**Finding the biaxial strain in the (001) plane that gives ZrNiSi2 (Pmn2_1) a chosen mean nearest-neighbour distance**

For ZrNiSi2 (Pmn2_1), which biaxial strain in the (001) plane gives a mean nearest-neighbour distance of 2.454 Å? Within 0.002 Å is close enough. Calculations with PBE in Quantum ESPRESSO 7.5 will tell. Runs are only possible at -1.6, -0.8, 0, +0.8 and +1.6 %.

Run one, at 0 %, returns 2.465 Å. The result so far is too high. Physics gives a guide here: stretching a crystal usually moves its atoms apart. Following it, we choose -1.6 % and obtain 2.439 Å. Fit a straight line to the last two points. It meets the target at about -0.68 %. So the next run is at -0.8 %, the nearest setting, and gives 2.455 Å. This meets the target of 2.454 Å. We stop here.

The following table gathers the runs just described. The order is that in which they were made.

\begin{tabular}{lr}
\hline
strain (\%) & mean nearest-neighbour distance (Å) \\
\hline
0 & 2.465 \\
-1.6 & 2.439 \\
-0.8 & 2.455 \\
\hline
\end{tabular}